# Screening crystals of space group Immm for a crystal with a given maximum zone-centre phonon frequency without LO shift

To find a crystal among 13 crystals of space group Immm whose maximum zone-centre phonon frequency without LO shift is 204.6 cm⁻¹, within 20.0 cm⁻¹, we run PBEsol calculations in the unnamed plane-wave code for one candidate at a time. The following table gives the bulk modulus of the candidates, as found in earlier calculations.

```
candidate  bulk modulus (GPa)
Hf2GeSnO8              211.89
VPt2                   278.64
Mg4ZnO5                162.94
Mg2SnTe3                48.69
Ba3LaPb2                24.54
Mg2SnS3                 69.65
HfSi2                  143.09
Y3In2N5                168.11
VCu2                   186.76
TiNbSi2                158.74
CoNi4Si10              162.91
Mg2SnSe3                60.35
Sc4GaN5                212.86
```

For crystals of space group Immm, a higher bulk modulus mostly goes with a higher maximum zone-centre phonon frequency without LO shift, as earlier results show. We use this to choose among the candidates. For Ba3LaPb2, the first candidate, the result is 95.5 cm⁻¹. The result is too low. Following the rule of thumb, we pick Mg2SnSe3, which has a higher bulk modulus of 60.35 GPa, and obtain 237.2 cm⁻¹. From a linear estimate based on the last two candidates, a bulk modulus of about 52.11 GPa should meet the target. The nearest remaining crystal is Mg2SnTe3, with 48.69 GPa, and its result is 205.0 cm⁻¹. It matches the target of 204.6 cm⁻¹, and the search stops with this crystal.